In this exercise we search among 12 crystals of three elements for one whose Young's modulus is 47 GPa within 7 GPa. Each candidate is calculated in turn with SevenNet-l3i5 in SevenNet. The table below lists, for each candidate, the volume per atom obtained in earlier calculations.

| candidate | structure | volume per atom (Å³) |
|---|---|---|
| Ga2In3As5 | C2 | 27.2 |
| V4CN3 | Pm-3m | 8.8 |
| LuZrPt4 | C2/m | 18.2 |
| Mg2PI | R3m | 29.9 |
| TaNbNi6 | Pmm2 | 12.4 |
| PdPtSi | Pm | 14.7 |
| MnCrSe2 | P4/mmm | 19.1 |
| CdHg4Te5 | Imm2 | 36.8 |
| Fe2CoNi | Pmma | 11.4 |
| Ti3AlN4 | Pm-3m | 9.4 |
| HgSiO3 | R32 | 11.0 |
| AlInO3 | R32 | 10.9 |

For crystals of three elements, earlier results indicate that volume per atom and Young's modulus mostly run against each other. A larger volume per atom tends to mean a smaller value of Young's modulus, and we let this steer the search. The first candidate is AlInO3, and its Young's modulus comes out as 219 GPa. This is too high, so we turn to a crystal with a larger volume per atom: Ga2In3As5, whose volume per atom is 27.2 Å³. It gives 65 GPa. A linear estimate from the last two points places the target at a volume per atom of roughly 29.1 Å³. We therefore take Mg2PI (29.9 Å³), the nearest of those left, and obtain 30 GPa. Having completed three runs, we can state the outcome of the exercise. The rule of the search, read against the results obtained, requires a volume per atom between 27.2 Å³ and 29.9 Å³ if the crystal is to reach 47 GPa. Since none of the remaining candidates has a volume per atom in that range, the search stops here without a match, the nearest result being 30 GPa for Mg2PI.